## On the strain along [0001] under uniaxial stress required for a given mean nearest-neighbour distance in PdTe (NiAs type)

Using UPET and PET-OMat-S, a series of runs was performed on PdTe (NiAs type) to locate the strain along [0001] under uniaxial stress at which its mean nearest-neighbour distance equals 2.78 Å within 0.01 Å. Results can be obtained at -3.6, -2.4, -1.2 and 0 %, but not at intermediate or further settings.

The first run, at 0 %, gives 2.83 Å.

So far the value is too high. It is known that stretching a crystal usually moves its atoms apart. The search therefore continues with -1.2 %, and the result is 2.82 Å.

Since the last change was in the correct direction but insufficient, -3.6 % is tried next and yields 2.79 Å.

As this lies within the tolerance around the target value, 2.78 Å, the search stops here after three runs.